## Finding the pressure at which SnPbO3 (cubic perovskite) attains a chosen density

Using PBEsol in GPAW, I searched for the pressure at which the calculated density of SnPbO3 (cubic perovskite) equals 9.62 g/cm³ to within 0.02 g/cm³. Calculations can be carried out only at the following settings: 0, 2.5, 5 and 7.5 GPa.

My first run used 0 GPa and gave a value of 9.23 g/cm³.
Given that pressure raises the density, and that the value so far was too low, the appropriate next setting was 5 GPa. At this setting I found 9.50 g/cm³.
A straight line through the last two runs reaches the target at about 7.2 GPa. The nearest available setting is 7.5 GPa, which gave 9.62 g/cm³.
With this value inside the tolerance, I stopped the search after three runs in total.